For Ga2In2AsP3 (Pmm2), the share of As replaced by Sb is sought at which the lattice parameter b comes to 8.25 Å, with a tolerance of 0.01 Å. Each run is a PET-OMat-S calculation in UPET. Calculations are available only at 0, 33.3, 66.7 and 100 %.

The first run, at 100 %, gives 8.38 Å.

A value that is too high at the extreme setting of the range leaves only one direction open. The search continued with 66.7 % and obtained 8.31 Å.

From a linear estimate through the last two points, the target lies at about 38 %. The next run therefore uses 33.3 % and gives 8.25 Å.

This lies within the tolerance, and the search ends after three runs.